Which of 8 films that contain rubidium has an ionisation energy of 6.507 eV, within 0.100 eV? To answer this, the ionisation energy is computed for each candidate in turn, with r2SCAN in VASP 6.6.1. The crystal structures were relaxed beforehand with PBEsol, a different method from the one used for these values. The table below lists the band gap of each candidate as obtained in earlier calculations.

| candidate | crystal structure | film | band gap (eV) |
|---|---|---|---|
| RbFeS2(001) | C2/c | 9.5 Å | 0.186 |
| RbTiPBr2(11-20) | P-6m2 | 6.3 Å | 1.555 |
| CsRbCl2(110) | P4/mmm | 13.5 Å | 5.325 |
| Rb4PdPtC4(010) | C2/m | 5.3 Å | 0.869 |
| Rb2CaH3Br(001) | – | 15 Å, Br at the surface | 4.093 |
| RbAuS(100) | Cmcm | 16.5 Å | 2.268 |
| CsRbPt3S4(110) | Fmm2 | 5.5 Å | 0.431 |
| Rb2CdCl4(100) | I4/mmm | 10.4 Å | 3.944 |

For films that contain rubidium, a larger band gap has in earlier results usually been accompanied by a higher ionisation energy. The next candidate was selected accordingly.

1. The search begins with CsRbPt3S4(110), which gives 3.440 eV.
2. The result lies below the target, so Rb2CdCl4(100), whose band gap is larger at 3.944 eV, is calculated next. It yields 6.526 eV.

This crystal is therefore the one sought.